# Tuning the mean nearest-neighbour distance of In2SeS (R3m) by pressure

Using GPAW with PBE+D3(BJ), I determine at which pressure the mean nearest-neighbour distance of In2SeS (R3m) is 2.537 Å, to within 0.003 Å. My calculations are restricted to the settings 0, 2, 4 and 6 GPa, so I cannot evaluate any value in between.

I begin with a run at 0 GPa and obtain 2.592 Å.
The last run left the value too high. Given that pressure usually brings the atoms closer together, the next setting should be 2 GPa. With it I get 2.571 Å.
The linear estimate from the last two runs is about 5.2 GPa. The closest setting is 6 GPa. It gives 2.538 Å.
That meets the target of 2.537 Å within the tolerance, and the search ends after three runs.